We look for a crystal among 11 crystals that contain iridium whose formation energy is -0.13 eV/atom, to within 0.03 eV/atom. Each candidate is calculated separately with PBEsol, using VASP 6.6.1. Each candidate is listed below with its mean atomic mass, which is known in advance.

| candidate | mean atomic mass (u) |
|---|---|
| Al5CoCuPt2Ir (Pm) | 84.0 |
| CuIrMo2 (Pmm2) | 111.9 |
| Al2CuIr (Cmme) | 77.4 |
| Ti7IrSi8 (Pm) | 47.0 |
| TiIr (Pmma) | 120.0 |
| Mn3Ir3Sn2 (P4mm) | 122.4 |
| Ni3IrSi4 (Cc) | 60.1 |
| Fe2Ni4Ir3 (Imm2) | 102.6 |
| CuPtIr (half-Heusler) | 150.3 |
| Mn3FeIr12 (Im-3m) | 158.0 |
| IrRuO4 (P2_1/c) | 59.5 |

Previous results for crystals that contain iridium suggest a rule we can use here: a higher mean atomic mass mostly comes with a higher formation energy. We pick candidates accordingly. We begin with IrRuO4. Result: -0.98 eV/atom. That is too low, so a crystal with a higher mean atomic mass is next: TiIr, with a mean atomic mass of 120.0 u. It gives -0.84 eV/atom. The value falls short of the target. A candidate with a higher mean atomic mass is Mn3FeIr12 (158.0 u), and its result is -0.12 eV/atom. The calculation for Mn3FeIr12 gives -0.12 eV/atom, which meets the target of -0.13 eV/atom. In total, three runs were needed.